Finding a crystal with a wanted maximum atomic spin moment among crystals that contain manganese

The question is which of 11 crystals that contain manganese has a maximum atomic spin moment of 1.233 μB, within 0.100 μB. We calculate the maximum atomic spin moment with PBEsol in Quantum ESPRESSO, one candidate at a time. Earlier calculations already give the volume per atom for every candidate. These values are collected here.

<table>
<tr><th>candidate</th><th>volume per atom (Å³)</th></tr>
<tr><td>TaMn2 (P6_3/mmc)</td><td>12.66</td></tr>
<tr><td>MnFe3Pd2Pt2 (Pmmm)</td><td>13.52</td></tr>
<tr><td>LaMnO3 (cubic perovskite)</td><td>11.37</td></tr>
<tr><td>MnCr2P3 (P-3m1)</td><td>11.90</td></tr>
<tr><td>Mn3Zn4Fe (P4/mmm)</td><td>12.49</td></tr>
<tr><td>Mn2CoAu (P4/mmm)</td><td>13.51</td></tr>
<tr><td>MgSc4MnSe8 (F-43m)</td><td>23.93</td></tr>
<tr><td>Mn3ZnN (Pm-3m)</td><td>10.35</td></tr>
<tr><td>MnPb2S3 (C2/m)</td><td>22.20</td></tr>
<tr><td>MnFe2Ni9 (P-3m1)</td><td>10.67</td></tr>
<tr><td>CsMnF3 (cubic perovskite)</td><td>15.86</td></tr>
</table>

Earlier results for crystals that contain manganese show that those with a larger volume per atom mostly have a larger maximum atomic spin moment. We use this to guide the choice of candidates.

We started with MgSc4MnSe8, which gives 4.067 μB. That is too high, so the next candidate should have a smaller volume per atom. We chose MnFe3Pd2Pt2, whose volume per atom is 13.52 Å³, and it gives 3.202 μB. Too high. We therefore moved to a smaller volume per atom and took Mn3ZnN, with 10.35 Å³. It yields 1.142 μB. That matches the target of 1.233 μB within the tolerance, and the search ends after three runs.